Target change in volume per atom in point defects in crystals that contain oxygen: candidate search

Which of 10 point defects in crystals that contain oxygen has a change in volume per atom of 4.4 %, within 0.2 %? The change in volume per atom is calculated with MACE-MPA-0+D3(BJ) in MACE for one candidate at a time. Previously calculated distances to the site's neighbours of the candidates are as follows.

```
candidate  crystal structure                                           defect  mean distance to neighbours (Å)
ScTaSi2O8              I-4m2                       Sb-doped, cell of 36 atoms                             1.87
SiO2                      P1                       Ge-doped, cell of 24 atoms                             1.76
BaSrTi2O6                 Pm                                          12.5% V                             1.96
Ba2SrPbO              P4/mmm  25% Zr, +3.6% biaxial strain in the (001) plane                             2.06
LuScSi2O7                 C2                        F-doped, cell of 33 atoms                             1.71
MgGeO3                    Cm                                           25% Ga                             2.05
GaHO2                   Pnma                                           25% Pb                             2.34
SrBi2O6                P-31m                       Cl-doped, cell of 27 atoms                             2.70
TaAlO4                  Pbcn                       Nb-doped, cell of 48 atoms                             2.02
Mg2ZnO3                P-3m1                       In-doped, cell of 24 atoms                             2.19
```

The choice relies on earlier results for point defects in crystals that contain oxygen: where the distance to the site's neighbours is larger, the change in volume per atom is mostly larger.

1. The first candidate is Sb-doped ScTaSi2O8, with a change in volume per atom of 3.9 %.
2. The value is too low. BaSrTi2O6 with 12.5% V, with a larger distance to the site's neighbours of 1.96 Å, comes next and gives −0.2 %.
3. The result for BaSrTi2O6 with 12.5% V moved away from the target, against the rule of thumb. Distance to the site's neighbours is not all that counts. The search continues. To bring the value up to the target, we chose a crystal with a larger distance to the site's neighbours, namely GaHO2 with 25% Pb at 2.34 Å. The result is 12.8 %.
4. From a straight line through the last two points, the target corresponds to a distance to the site's neighbours of about 2.09 Å. Ba2SrPbO with 25% Zr, at 2.06 Å, comes nearest among those left and yields −2.5 %.
5. A straight line through the last two results puts the target at a distance to the site's neighbours of about 2.19 Å. Nearest among those left: In-doped Mg2ZnO3 (2.19 Å), giving 4.4 %.

This crystal is the one sought. Search complete.